At which biaxial strain in the (001) plane does the mean nearest-neighbour distance of Zr2SiGe (Pmn2_1) come to 2.5596 Å, within 0.0030 Å? We settle this by calculations with LDA in CP2K 2026.2. Calculations are available only at the following settings: -3, -2, -1 and 0 %.

We begin at 0 % and obtain 2.6125 Å.

The value so far is too high. Since stretching a crystal usually moves its atoms apart, the next setting to try is -1 %, which gives 2.5942 Å.

Drawing a straight line through the two most recent results, the target lies at roughly -2.9 %. At the nearest setting, -3 %, the result is 2.5580 Å.

This is within the tolerance, so the search ends here after three runs.